### MoSi2 (I4/mmm): the biaxial strain in the (001) plane that gives a chosen volume per atom

At which biaxial strain in the (001) plane does the volume per atom of MoSi2 (I4/mmm) come to 13.099 Å³? The tolerance is 0.050 Å³. Runs are done with PBE in SIESTA 5.4.2. The choice is limited to -2.4, -1.2, 0, +1.2 and +2.4 %. Runs at other settings are not possible.

The search starts at 0 %, which gives 13.630 Å³.

Stretching a crystal usually gives it more volume. The value so far is too high. So -2.4 % is tried next. It gives 13.107 Å³.

This lies within the tolerance. The search ends.